The question addressed here is which of 11 crystals that contain gallium reaches a mean nearest-neighbour distance of 2.472 Å, allowing a deviation of 0.003 Å. Candidates were calculated singly with GFN1-xTB in tblite 0.8.0.

The known mean atomic masses of the candidates are as follows.

| candidate | structure | mean atomic mass (u) |
|---|---|---|
| AlGa3As3P | Cm | 61.49 |
| Ga4AsP3 | P-4m2 | 55.84 |
| Ga3In2AsP4 | Imm2 | 63.76 |
| Al3Ga3As4P2 | P3m1 | 54.31 |
| AlGa2As3 | P6_3mc | 65.20 |
| Ga3InAs4 | R3m | 77.96 |
| AlGaInP3 | Cc | 50.74 |
| GaAs | R-3m | 72.32 |
| Al4GaIn3As2P6 | Cm | 53.61 |
| Al5Ga2As5P2 | R3m | 50.78 |
| Al2Ga2SbAs2P | Ama2 | 62.00 |

Among crystals that contain gallium, a higher mean atomic mass has in earlier results mostly gone together with a larger mean nearest-neighbour distance, and the search makes use of this.

1. Starting with GaAs, the result is 2.499 Å.
2. The next candidate is Ga3In2AsP4, selected for its lower mean atomic mass of 63.76 u, since the previous value was too high. Its result is 2.473 Å.

This crystal meets the target within the tolerance and is the one sought.